This search looks for a crystal with a minimum direct gap of 1.2 eV, within 0.2 eV, among 8 crystals of two elements. The minimum direct gap is calculated with BLYP in VASP, one candidate at a time. The structures used here come from a prior relaxation with PBE.

For all candidates, the mean atomic mass is known in advance. It is listed in the following table.

\begin{tabular}{lr}
\hline
candidate & mean atomic mass (u) \\
\hline
FeSi (P2\_13) & 41.97 \\
Ga2Se3 (Cc) & 75.27 \\
Si3N4 (I-43d) & 20.04 \\
SiO2 (P3\_121) & 20.03 \\
SiGe (Cm) & 50.36 \\
Sn3N4 (P31c) & 58.88 \\
CaSe (rock salt) & 59.52 \\
GeO2 (I-4m2) & 34.88 \\
\hline
\end{tabular}

In earlier results for crystals of two elements, the mean atomic mass and the minimum direct gap mostly move in opposite directions. Candidates with a higher mean atomic mass are therefore expected to have a smaller minimum direct gap. This guides the choice.

The first candidate is Sn3N4. Its minimum direct gap comes out as 0.2 eV. Since the value is too low, the next crystal needs a lower mean atomic mass. SiGe has a mean atomic mass of 50.36 u. Its calculated value is 1.1 eV. Its result matches the target of 1.2 eV within the tolerance. This crystal is the one sought.